# Screening crystals of space group Pmmm that contain ruthenium for a target net spin moment per atom

The search looks among 14 crystals of space group Pmmm that contain ruthenium for one with a net spin moment per atom of 0.164 μB, to within 0.040 μB. Candidates are calculated one after the other with PBE in VASP 6.6.1. The table below lists the mean nearest-neighbour distance of every candidate, taken from earlier calculations.

\begin{tabular}{lr}
\hline
candidate & mean nearest-neighbour distance (Å) \\
\hline
CoNiRu2 & 2.5819 \\
Fe2PdRu & 2.5824 \\
TiIrRu2O8 & 1.9739 \\
CoRu7 & 2.6168 \\
Hf2RuSiN4 & 2.0747 \\
MnFe2Ni7Ru2 & 2.5146 \\
MnRu3 & 2.6258 \\
MnPd2Ru & 2.7079 \\
CoNiPdRu & 2.5864 \\
IrRu2MoO8 & 1.9689 \\
BaSrZrRuO6 & 2.1940 \\
SrCaTiRuO6 & 2.1054 \\
CoNiPtRu & 2.5967 \\
MnPdPtRu & 2.7181 \\
\hline
\end{tabular}

In earlier results for crystals of space group Pmmm that contain ruthenium, mean nearest-neighbour distance and net spin moment per atom have mostly risen together, a larger mean nearest-neighbour distance going with a larger net spin moment per atom. This helps decide which candidate to try.

The first candidate is Hf2RuSiN4, with a net spin moment per atom of 0.093 μB. Too low, so SrCaTiRuO6 is tried next, with a larger mean nearest-neighbour distance of 2.1054 Å. Its result is 0.018 μB. The result for SrCaTiRuO6 moved away from the target, against the rule of thumb, so the mean nearest-neighbour distance is not all that counts. The search continues. Since the value is too low, the search turns to a larger mean nearest-neighbour distance, choosing BaSrZrRuO6 (2.1940 Å). It gives 0.198 μB. This is the crystal the search was looking for, found after three runs.